To identify a crystal with a substitution energy of 4.789 eV (tolerance 0.100 eV) among 12 chlorine-doped crystals, candidates were calculated sequentially with PBE in the unnamed plane-wave code.

Values of distance to the site's neighbours for each candidate, from earlier calculations, are listed below.

| candidate | crystal structure | defect | mean distance to neighbours (Å) |
|---|---|---|---|
| TiSeS | – | Cl-doped, sheet, cell of 36 atoms | 2.590 |
| Al2S3 | P6_1 | Cl-doped, cell of 30 atoms | 2.656 |
| WMoN2 | P6_3/mmc | Cl-doped, cell of 32 atoms | 2.364 |
| MgZnSeS | P3m1 | Cl-doped, cell of 48 atoms | 2.658 |
| Hf2CN | C2/m | Cl-doped, cell of 32 atoms | 2.541 |
| Ti3O | P-31c | Cl-doped, cell of 48 atoms | 2.305 |
| Mn2NF | R-3m | Cl-doped, cell of 28 atoms | 2.682 |
| ZrHf3O8 | P2/m | Cl-doped, cell of 24 atoms | 2.547 |
| CoPdO2 | R-3m | Cl-doped, cell of 28 atoms | 2.133 |
| BaTiO3 | Cmm2 | Cl-doped, +2.4% biaxial strain in the (110) plane, cell of 30 atoms | 2.414 |
| GaCuSeS | Cc | Cl-doped, +0.75% biaxial strain in the (001) plane, cell of 32 atoms | 2.696 |
| Be3CuO4 | Amm2 | Cl-doped, cell of 32 atoms | 2.170 |

In earlier results for chlorine-doped crystals, distance to the site's neighbours and substitution energy mostly change in opposite directions. Candidates are chosen accordingly.

1. Cl-doped Hf2CN is calculated first and gives 2.700 eV.
2. The result falls short of the target. The next candidate has a smaller distance to the site's neighbours: Cl-doped Ti3O (2.305 Å), which gives 5.137 eV.
3. The linear estimate is a distance to the site's neighbours of about 2.339 Å. Among the candidates not yet calculated, Cl-doped WMoN2 is closest with 2.364 Å. It gives 4.776 eV.

This meets the target of 4.789 eV, so the search ends with this crystal after three runs.